### Finding the thickness of a film with (110) faces that gives Cs2PtBr6 (Fm-3m) the wanted minimum direct gap

To find the thickness of a film with (110) faces that brings the minimum direct gap of Cs2PtBr6 (Fm-3m) to 3.75 eV, within a tolerance of 0.03 eV, a sequence of PBE0@PBE calculations was run with GPAW. The structures had been optimised beforehand with PBEsol, a different method from that of the present calculations. It should be kept in mind that the available settings are limited to 3.8, 7.5, 11.3 and 15 Å.

The first run, at 11.3 Å, gives 3.13 eV.

The first value undershoots, and to learn which way to proceed a run at 3.8 Å is added, which gives 3.74 eV. Since this meets the target of 3.75 eV within the tolerance, the search ended here, having required two runs in all.